## How the strain along [001] under uniaxial stress controls the uniaxial stress of Al6AsP5 (Cm)

Calculations with PET-MAD-S 1.6 in UPET 0.3.1 are used to find a strain along [001] under uniaxial stress for Al6AsP5 (Cm). At that setting, the uniaxial stress should equal 2.5 GPa within 0.2 GPa. The choice of setting is limited. A run can be made at -2, -1, +1 and +2 % only.

The search starts at −1 %, which gives −1.1 GPa. The current value is too low. We recall that more stretching needs more tensile stress. This points to +2 % as the next setting, and the calculation gives 2.5 GPa. That value falls within the tolerance, and the search stops here.